Which of 15 crystals of two elements has a band gap of 2.2 eV, to within 0.2 eV? The band gap is calculated for one candidate after another with r2SCAN+rVV10 in the unnamed code. Earlier calculations already provide shortest interatomic distance for all candidates, summarised in this table.

\begin{tabular}{lrr}
\hline
candidate & structure & shortest distance (Å) \\
\hline
CoCl2 & CdI2 type & 2.428 \\
Ta2N & P-3m1 & 2.171 \\
HfO2 & CdI2 type & 2.096 \\
BN & Fmm2 & 1.443 \\
BeI2 & CdI2 type & 2.682 \\
CrCl3 & C2/m & 2.344 \\
NiCl2 & R-3m & 2.389 \\
SiO2 & CdI2 type & 1.787 \\
NiTe2 & CdI2 type & 2.575 \\
HfS2 & CdI2 type & 2.542 \\
MnCl2 & R-3m & 2.532 \\
CeO2 & CdI2 type & 2.263 \\
MgH2 & CdCl2 type & 1.963 \\
SnO & Cmce & 2.136 \\
SnSe2 & 2H-MoS2 type & 2.779 \\
\hline
\end{tabular}

For crystals of two elements, earlier results indicate that band gap mostly falls where shortest interatomic distance is larger. The search uses this to pick candidates.

The first candidate is HfS2, with a band gap of 1.3 eV.

Too low. Next is NiCl2, whose shortest interatomic distance of 2.389 Å is smaller, with a result of 2.2 eV.

This crystal is the one that was looked for, and the search ends here.